### Tuning the lattice parameter c of MoSi2 (I4/mmm) by pressure

Calculations with PBE, done in SIESTA 5.4.2, are used to find the pressure at which the lattice parameter c of MoSi2 (I4/mmm) comes to 7.8053 Å, within a tolerance of 0.0060 Å. For reference, the available settings are 0, 3, 6, 9 and 12 GPa, and no others.

At 0 GPa, the first calculation yields 7.8993 Å. A value that is too high calls for a change of setting, and pressure usually shortens the lattice parameters. The next choice is 3 GPa, with a result of 7.8662 Å. A linear estimate based on the two most recent runs points to about 8.5 GPa. Running at the nearest setting, 9 GPa, gives 7.8029 Å. The result meets the target within the tolerance, which ends the search after three runs.

The following table gathers these runs in the sequence in which they were performed.

\begin{tabular}{lr}
\hline
pressure (GPa) & c (Å) \\
\hline
0 & 7.8993 \\
3 & 7.8662 \\
9 & 7.8029 \\
\hline
\end{tabular}